The target is a maximum zone-centre phonon frequency without LO shift of 1349 cm⁻¹, within 100 cm⁻¹. There are 14 crystals of four elements to choose from. Candidates are calculated one by one, using PET-OMAD-S+D3(BJ) in UPET 0.3.1.

The table below shows the mean nearest-neighbour distance for each candidate. These values come from earlier calculations.

\begin{tabular}{lrr}
\hline
candidate & structure & mean nearest-neighbour distance (Å) \\
\hline
BaCaTi2O6 & Fm-3m & 2.104 \\
Mg2Cd2Te3Se & Fmm2 & 2.643 \\
H4CSN2 & Pnma & 1.154 \\
Y2ScAlN4 & Cm & 2.138 \\
YAl2GaN4 & P-42m & 1.958 \\
NaPTeSe & P3m1 & 2.546 \\
Sc2AlGaN4 & Cm & 2.090 \\
Sc2AlB3N6 & P-6 & 1.585 \\
GaWBiO6 & P312 & 1.977 \\
MgZn5Te3Se3 & P3m1 & 2.488 \\
TaNb2VO10 & Cm & 1.849 \\
Mo4Te2Se5S & Pm & 2.505 \\
H2C4SN & P2\_1/c & 1.271 \\
Al3In2As4P & Imm2 & 2.451 \\
\hline
\end{tabular}

For crystals of four elements, earlier results link two properties. When the mean nearest-neighbour distance is larger, the maximum zone-centre phonon frequency without LO shift is mostly lower. The search follows this trend.

Mg2Cd2Te3Se is calculated first. The result is 284 cm⁻¹. Too low. The next candidate needs a smaller mean nearest-neighbour distance. That is BaCaTi2O6, at 2.104 Å. Its result is 824 cm⁻¹. A straight line through the last two results puts the target at a mean nearest-neighbour distance of about 1.580 Å. Among the crystals left, Sc2AlB3N6 comes nearest, at 1.585 Å. It gives 1332 cm⁻¹. The value lies within the tolerance. The crystal we wanted has been found.